For WMoSe4 (single layer), the question was which biaxial strain in its plane would bring the ionisation energy to 5.33 eV, within 0.01 eV. Runs with SCAN in GPAW were made to settle it. Before these calculations, the crystal structures had been relaxed with PBE. The available settings were -2, -1, 0, +1 and +2 %, and no calculations were made between or beyond them.

A first run was made at 0 %. It gave 5.42 eV. As the first value was too high and its trend unknown, a second run was made at +2 %, which gave 5.53 eV. Drawing a straight line through the last two results, we estimated the target at about -1.6 %. We ran at -2 %, the nearest available setting, and obtained 5.33 eV. With the result inside the tolerance around the target of 5.33 eV, the search finished after three runs.